Calculations with PBE in CP2K are used to find at which thickness of a film with (110) faces the work function of LuSe (rock salt) equals 3.00 eV, within 0.01 eV. Structural relaxation was done beforehand with PBEsol, a different method from that of the calculations themselves. Calculations are available only at 3.9, 5.9, 7.8 and 9.8 Å.

Starting at 3.9 Å, the result is 2.96 eV.

The search began at the end of the range of settings, where the result came out too low. This leaves settings on one side only. With 5.9 Å the calculation gives 2.99 eV. The run at 5.9 Å gives 2.99 eV, which meets the target of 3.00 eV. This ends the search after two runs.